### Screening sheets that contain tin for a target electron affinity

You want to know which of 9 sheets that contain tin comes to an electron affinity of 5.189 eV, give or take 0.050 eV. I work through them one at a time with r2SCAN in GPAW. These values use structures that I first relax with PBE+D3(BJ).

Earlier calculations give the band gap for each candidate, listed below.

\begin{tabular}{lrr}
\hline
candidate & form & band gap (eV) \\
\hline
ZrSnS4 & single layer & 0.6 \\
HfSn3Se8 & single layer & 0.3 \\
PtSnSe2S2 & single layer & 1.4 \\
HfSnSe4 & single layer & 0.9 \\
TiSnS4 & 3 layers & 0.2 \\
GeSnSe4 & 2 layers & 0.4 \\
SnS2 & 2 layers & 1.8 \\
SnSe2 & turned 180°, Se over Se & 0.9 \\
PtSnS4 & 2 layers & 1.4 \\
\hline
\end{tabular}

For sheets that contain tin, earlier results show the electron affinity mostly falling as the band gap rises. I use this to pick the next candidate.

I start with HfSn3Se8, which gives 5.788 eV. Too high, so I move to a larger band gap. HfSnSe4 has 0.9 eV and comes out at 5.194 eV. This lies within the tolerance, so the search ends with this crystal after two runs.